Searching among crystals of the CsCl type that contain copper for a target elastic constant C12

The question is which of 9 crystals of the CsCl type that contain copper reaches an elastic constant C12 of 111 GPa, to within 2 GPa. Each candidate is calculated in turn using PBE in VASP.

The formation energy of each candidate is known from earlier calculations and is listed in the table below.

```
candidate,formation energy (eV/atom)
CdCu,0.06
ZnCu,-0.08
InCu,0.15
AlCu,-0.15
HfCu,-0.09
TiCu,-0.05
LiCu,0.01
CuHg,0.20
CuPd,-0.12
```

Earlier results for crystals of the CsCl type that contain copper show that those with a higher formation energy mostly have a lower elastic constant C12. This was used to guide the choice of the next candidate.

For the first candidate, CuHg, the result is 85 GPa.

Since the value is too low, the next candidate is CdCu, with a lower formation energy of 0.06 eV/atom. Its result is 83 GPa.

The result for CdCu moved away from the target, against the rule of thumb, so the formation energy is not all that counts. The search continues. Since the value is too low, the next candidate is TiCu, with a lower formation energy of −0.05 eV/atom. Its result is 112 GPa.

The search stopped here, since this crystal gives the required value within the tolerance.